Calculations with revPBE in SIESTA 5.4.2, done one candidate at a time, are used to find which of 12 crystals that contain oxygen has a band gap of 5.7 eV within 0.1 eV.

Each candidate's mean atomic mass, known beforehand, is given in the following table.

```
candidate,mean atomic mass (u)
LaYTi2O6 (Fm-3m),42
Ti3NbO8 (C2/m),30
BaCo2SbAsO8 (R3),45
Ba2Ti3PbO9 (P3m1),51
Sr3Hf2TiO9 (P-3m1),54
MgTiO3 (R-3),24
GaPN2O (Cm),29
SiO2 (P6_222),20
ZrMoO5 (Pm),38
SrTi2PbO6 (P4/mmm),49
Ca4ZnO5 (I4/m),31
GeO2 (P4_12_12),35
```

Earlier results for crystals that contain oxygen show that those with a higher mean atomic mass mostly have a smaller band gap. This guides the choice among the candidates.

1. A first calculation, for GaPN2O, yields 3.3 eV.
2. The value is below the target. A candidate with a lower mean atomic mass, SiO2 at 20 u, gives 5.7 eV.

That value meets the target of 5.7 eV, so this crystal is the one looked for.